# Band gap among crystals that contain zirconium

Which of 10 crystals that contain zirconium has a band gap of 2.11 eV, within 0.10 eV? Candidates are calculated one after another with PW91 in GPAW. The crystal structures had been relaxed with PBEsol before these calculations.

The mean atomic mass of each candidate is already known:

| candidate | structure | mean atomic mass (u) |
|---|---|---|
| Sr4ZrTi3O12 | Pmmm | 38.9 |
| Ba2SrZr3O9 | Cmmm | 52.0 |
| ZrTaSi | Pnma | 100.1 |
| ZrVSe4 | Pc | 76.3 |
| BaZrS3 | P3m1 | 64.9 |
| ZrSiSe | P4/nmm | 66.1 |
| ZrTiO4 | I-4m2 | 33.8 |
| ZrTiSn2O6 | P4/mmm | 47.3 |
| ZrTiO4 | I4_1/a | 33.8 |
| ZrHfSiGeS2 | P-4m2 | 72.4 |

For crystals that contain zirconium, earlier results show that the band gap is mostly smaller where the mean atomic mass is higher. This rule guides which candidate comes next.

ZrTiO4 (I-4m2) comes first. Its band gap is 2.28 eV.

Since the result exceeds the target, Sr4ZrTi3O12 follows, its mean atomic mass being higher at 38.9 u. The result is 2.10 eV.

The search ends here, since this crystal meets the target of 2.11 eV.